# Which of the crystals of space group Cm has the wanted band gap

Which of these 11 crystals of space group Cm reaches a band gap of 2.170 eV? A miss of up to 0.090 eV is allowed. We compute the band gap of one candidate after another, using r2SCAN in GPAW 26.7.0. Before these calculations, each crystal structure had been relaxed with PBEsol.

The mean atomic mass is already known for every candidate. It is listed below.

```
candidate     mean atomic mass (u)
CuAgSi4P6                     39.1
Al2GaAsP2                     43.4
AlGa5P6                       46.8
CuAgSi4As6                    61.1
Ba2AlGaSi2H2                  53.7
Ga2In2SbAs3                   89.5
Al4B2As5P                     44.6
CuAgSi4Sb6                    84.5
Al2InAs2P                     58.3
AlGa3O6                       33.2
Al2InN3                       35.1
```

Earlier results for crystals of space group Cm show a pattern. Those with a higher mean atomic mass mostly have a smaller band gap. This guides our choice.

The first candidate is CuAgSi4P6. Its band gap comes out at 0.000 eV. Too low. The next candidate should have a lower mean atomic mass. We take AlGa3O6 (33.2 u), which gives 3.412 eV. Drawing a straight line through the last two results suggests a mean atomic mass of about 35.3 u. Next is Al2InN3, which comes nearest with 35.1 u. It returns 2.133 eV. The search ends here. This crystal is the one.